For GeBi2Sb2Te7 (P3m1), the biaxial strain in the (0001) plane required to bring the strain normal to the plane to 1.69 %, within 0.30 %, was established by a series of rev-vdW-DF2 calculations with VASP 6.6.1. The search is limited to the values -3, -1.5, +1.5 and +3 %, at which calculations can be performed.

A first run at +1.5 % gave -1.62 %. The value obtained so far was too low. Since a crystal that is stretched in a plane usually gets thinner across it, the search moved to -1.5 %, which gave 1.66 %. This result agrees with the target within the tolerance, so that no further runs were required.